# The share of Ti replaced by Ge at which TiO2 (Fd-3m) attains a specified volume per atom

This brief records a search for the share of Ti replaced by Ge that brings the volume per atom of TiO2 (Fd-3m) to 24.0 Å³, to within 0.2 Å³, using PET-OMAD-S as implemented in UPET. The runs were restricted to 0, 25, 50, 75 and 100 %, and no other settings can be evaluated.

The first run, at 25 %, gives 23.3 Å³. Since the value is too low and the direction is not yet known, 75 % is tried next. The result is 21.7 Å³.

From the last two runs, a linear estimate puts the target at approximately 3 %. The nearest setting that can be used is 0 %, which gives 24.1 Å³. With this result inside the tolerance, the search stops.